At which strain along [1-100] under uniaxial stress does the uniaxial stress of BN (wurtzite) come to 9.559 GPa? The answer is found by calculations with GFN1-xTB in tblite. A deviation of up to 2.000 GPa is accepted. Runs are possible only at the following settings: -2.4, -1.2, +1.2 and +2.4 %.

At -2.4 %, the first run gives -21.861 GPa. The current value is too low. It is known that more stretching needs more tensile stress. The search therefore moves to +1.2 %, which gives 10.176 GPa. This meets the tolerance. The workflow ends the search.